Tuning the maximum gap near the Fermi level of Ta2O5 (Pmmn) by share of Ta replaced by V

At which share of Ta replaced by V does the maximum gap near the Fermi level of Ta2O5 (Pmmn) reach 2.12 eV, within 0.03 eV? PBEsol calculations in GPAW are used to find out. The crystal structures had been relaxed with HSE06 before these calculations. Runs are restricted to 0, 6.25, 12.5 and 25 %, with no intermediate settings possible.

The search begins at 25 %, with a result of 1.48 eV. Since the first run, at the extreme setting, came out too low, the search can only move in one direction. 12.5 % comes next and gives 1.55 eV.

The direction is right, so the search continues further, to 6.25 %, and obtains 1.60 eV. The last step did not go far enough. Continuing in the same direction to 0 % yields 2.14 eV. With the result this close to 2.12 eV, within the tolerance, no further runs are needed. The search took four runs.